Searching among crystals of three elements for a target band gap

The question is which of 13 crystals of three elements reaches a band gap of 3.013 eV, to within 0.100 eV. Each candidate is calculated in turn using DD-RSH-CAM in VASP. The calculations used crystal structures that had been relaxed beforehand with HSE06.

For every candidate, the mean atomic mass is known beforehand, as shown below.

\begin{tabular}{lrr}
\hline
candidate & structure & mean atomic mass (u) \\
\hline
BaTiO3 & Amm2 & 47 \\
MgCdS2 & P-4m2 & 50 \\
MgGeO3 & Cmcm & 29 \\
LaAuTe2 & Pnnm & 148 \\
CaMg2S3 & P-3m1 & 31 \\
CuBSe2 & I-42d & 58 \\
MgCdTe2 & P-4m2 & 98 \\
MgSnO3 & Cmcm & 38 \\
Sr2PbO4 & I4/mmm & 64 \\
Mg2Cd3S5 & I-4m2 & 55 \\
ZrSnO4 & I4\_1md & 46 \\
MgCdSe2 & P-4m2 & 74 \\
CaMg2Se3 & P-3m1 & 54 \\
\hline
\end{tabular}

Earlier results for crystals of three elements show that those with a higher mean atomic mass mostly have a smaller band gap. This was used to guide the choice of the next candidate. The first candidate is MgCdS2, and its band gap comes out as 3.906 eV. Because this is too high, we move to a higher mean atomic mass and calculate MgCdSe2, whose mean atomic mass is 74 u. This gives 3.050 eV. This crystal meets the target within the tolerance, which ended the search after two runs.